At which shear strain between [001] and [110] does the mean nearest-neighbour distance of Ir (fcc) reach 2.719 Å, within 0.003 Å? Calculations with PBE in VASP can answer this. Runs were possible at a fixed set of settings only. These were 0, +1.8, +3.6 and +5.4 %.

At 0 %, the calculation gives 2.738 Å. A value that is too high at an end of the range leaves just one direction to go. So the search moves to +3.6 %. This run gives 2.703 Å. A linear estimate puts the target at roughly +2.0 %. We try +1.8 %, the nearest setting, and get 2.721 Å. That meets the target of 2.719 Å, so the search is over.